Locating a prescribed bulk modulus among crystals that contain silicon

Which of 11 crystals that contain silicon has a bulk modulus of 46.95 GPa, to within 5.00 GPa? To answer this, candidates are calculated one after another with PET-OMat-S, using UPET.

Earlier calculations give the following values of the volume per atom for the candidates.

```
candidate	structure	volume per atom (Å³)
SiO2	C2	17.5
CoNiIrSi6	Imm2	13.9
PtIrSi2	Pmm2	14.4
SiGe4Sn3	P-43m	27.8
HfVCo4Si4	Cmmm	12.9
Ir2RuSi6	I4/mmm	15.6
Si5Sn2C3	Cm	16.3
Ti3NbSi4Ge4	C2	15.3
Li18Si3Ge5	P3m1	15.3
SiGeSn2	Imm2	28.9
Si7Sn5	Cm	26.3
```

Among crystals that contain silicon, earlier results indicate that a larger volume per atom mostly goes with a lower bulk modulus. The selection of candidates is guided accordingly.

1. The first candidate is Ti3NbSi4Ge4, whose bulk modulus comes out as 132.80 GPa.
2. The last result is too high, so a crystal with a larger volume per atom was taken next: Si7Sn5, with a volume per atom of 26.3 Å³. It gave 55.81 GPa.
3. Joining the last two results by a straight line gives a volume per atom of about 27.6 Å³ for the target. Among those left, SiGe4Sn3 (27.8 Å³) is nearest, and its result was 50.44 GPa.

This identifies the crystal sought, and no further candidates need to be examined.